The aim is to find which of 16 crystals of three elements has a density of states at the Fermi level of 0.36 states/eV per atom, to within 0.02 states/eV per atom. The density of states at the Fermi level is calculated for one candidate at a time with LDA in SIESTA 5.4.2. Previously calculated values of the mean nearest-neighbour distance are as follows for each candidate.

| candidate | structure | mean nearest-neighbour distance (Å) |
|---|---|---|
| GePb2C | R3m | 2.415 |
| CuIrMo2 | Pmm2 | 2.659 |
| TaMoSe4 | Cm | 2.548 |
| GeSn2C | R3m | 2.317 |
| BaNi2As2 | I4/mmm | 2.531 |
| Cd3Pd3Sb2 | Pm | 2.727 |
| ZrTaC2 | P4/mmm | 2.255 |
| Si2GeC | R3m | 2.022 |
| Ge3Sn4C | P-43m | 2.412 |
| MgSiN2 | P-6m2 | 1.853 |
| ZrWC2 | P4/mmm | 2.217 |
| Bi2SbTe3 | P-3m1 | 3.167 |
| CdGeN2 | P3m1 | 1.921 |
| Cs2CuCl4 | I4/mmm | 2.659 |
| NbMoS4 | P-6m2 | 2.420 |
| Cs2FeCl4 | I4/mmm | 2.702 |

In earlier results for crystals of three elements, those with a larger mean nearest-neighbour distance have mostly had a higher density of states at the Fermi level. This trend, which holds for crystals of three elements, is used to guide the choice.

The first candidate is Cs2CuCl4, with a density of states at the Fermi level of 0.49 states/eV per atom. The result exceeds the target, so a crystal with a smaller mean nearest-neighbour distance is needed. NbMoS4, with 2.420 Å, gives 0.43 states/eV per atom. Drawing a straight line through the two latest results gives a mean nearest-neighbour distance of about 2.141 Å. ZrWC2, with 2.217 Å, is the nearest of those remaining and gives 0.35 states/eV per atom. That matches the target of 0.36 states/eV per atom, and the search stops after three runs.